Which of 9 films with (11-20) faces reaches an ionisation energy of 5.223 eV, within 0.070 eV, is settled by calculation. With PBEsol in SIESTA, the candidates are treated one at a time.

The table below lists the band gap of each candidate, as known from earlier calculations.

```
candidate	crystal structure	film	band gap (eV)
ZnGeO3(11-20)	R-3	5.0 Å	2.121
In5As3N2(11-20)	R3m	4.0 Å	1.491
AlAgO2(11-20)	P6_3/mmc	5.8 Å	1.591
Li2SnN2(11-20)	P-3m1	4.9 Å	0.455
Na2TaNbO6(11-20)	R-3	5.5 Å	3.372
Ga2InSbAs2(11-20)	P3m1	6.4 Å	0.302
CaZnCdSb2(11-20)	P3m1	6.8 Å	0.526
LiInO2(11-20)	R-3m	4.8 Å	1.066
InN(11-20)	wurtzite	9.0 Å	0.507
```

In earlier results for films with (11-20) faces, the crystals whose band gap is larger mostly have an ionisation energy that is higher. This trend guides the choice.

For LiInO2(11-20), the first candidate, the calculation gives an ionisation energy of 4.961 eV.

To bring the value up, we move to a larger band gap and take In5As3N2(11-20), at 1.491 eV. The calculation gives 5.187 eV.

This crystal satisfies the search, which ends here after two runs.